Searching among crystals of three elements for a given maximum zone-centre phonon frequency without LO shift

Which of 10 crystals of three elements has a maximum zone-centre phonon frequency without LO shift of 367.81 cm⁻¹, within 20.00 cm⁻¹? To find out, the maximum zone-centre phonon frequency without LO shift is calculated with SCAN in VASP for one candidate at a time.

For every candidate the bulk modulus is already known from earlier calculations. The table below collects these values.

| candidate | structure | bulk modulus (GPa) |
|---|---|---|
| YRuBi | half-Heusler | 100.1 |
| MgTiO3 | cubic perovskite | 204.6 |
| Ba3SeS2 | P-6m2 | 43.1 |
| Al3SbAs2 | P3m1 | 67.6 |
| Pb2SeS | P4/mmm | 57.2 |
| BaTiS3 | R3m | 69.3 |
| YAlN2 | P4/mmm | 183.7 |
| Al4Sb3As | I-42m | 60.5 |
| GaB3P4 | P-43m | 127.0 |
| SrZrO3 | cubic perovskite | 168.4 |

In the search that follows, one guide is the trend seen earlier for crystals of three elements: where the bulk modulus is higher, the maximum zone-centre phonon frequency without LO shift is mostly higher as well.

The first candidate is YAlN2, whose maximum zone-centre phonon frequency without LO shift comes out at 628.39 cm⁻¹.

Above the target as it is, this result calls for a crystal with a lower bulk modulus. The choice falls on GaB3P4, with 127.0 GPa, which gives 722.50 cm⁻¹.

The result for GaB3P4 moved away from the target, against the rule of thumb, so the bulk modulus is evidently not all that counts. The search therefore continues. Being too high, the value points to a lower bulk modulus. Accordingly, Ba3SeS2 (43.1 GPa) is calculated next, giving 234.32 cm⁻¹.

The linear estimate from the last two results is a bulk modulus of about 66.0 GPa. Closest to this among those left is Al3SbAs2 at 67.6 GPa, giving 381.99 cm⁻¹.

Here the target of 367.81 cm⁻¹ is met, and the crystal in question has been found after four runs.